From a set of 13 crystals of three elements, a crystal with a minimum optical phonon frequency of 135 cm⁻¹ is sought, with a tolerance of 5 cm⁻¹. The minimum optical phonon frequency is computed for one candidate at a time using PBEsol in the unnamed plane-wave code.

The bulk modulus of each candidate is known from earlier calculations and is listed below.

```
candidate  structure  bulk modulus (GPa)
ZrTiGe2        P-6m2                 121
La2ReO5         P4/n                 132
W2Si3Ge         P4mm                 221
WGeC2          P-4m2                 186
Al5InAs6        C222                  69
TaRu3Si2      P4/mmm                 277
NbAlC2         P-6m2                 230
TaAl5Rh4      P4/mmm                 200
TiPtSi2         Pmmm                 177
Hg2TeSe         P3m1                  45
TaSiC2          R-3m                 293
Ga2Cu3Ag        P3m1                 121
InIrO4        I4_1md                 209
```

Among crystals of three elements, a higher bulk modulus has mostly been found together with a higher minimum optical phonon frequency in earlier results, and the search is directed accordingly.

NbAlC2 is taken as the first candidate. The calculated minimum optical phonon frequency is 236 cm⁻¹. The value lies above the target. The search therefore moves to ZrTiGe2, whose bulk modulus of 121 GPa is lower, and obtains 76 cm⁻¹. A straight line through the last two results places the target at a bulk modulus of about 161 GPa. Of the remaining candidates, TiPtSi2 comes closest, at 177 GPa, and gives 51 cm⁻¹. The calculation for TiPtSi2 moves the result away from the target. Since this contradicts the rule of thumb, the bulk modulus cannot be the only relevant factor. The search proceeds with the remaining candidates. Since the result falls short of the target, the next candidate should have a higher bulk modulus. InIrO4, at 209 GPa, is selected and yields 101 cm⁻¹. Fitting a straight line to the last two points gives a bulk modulus of roughly 231 GPa for the target. Among the candidates left, W2Si3Ge, with 221 GPa, is closest. Its result is 132 cm⁻¹. With this result the search is complete after five runs. The crystal matches 135 cm⁻¹ within the tolerance.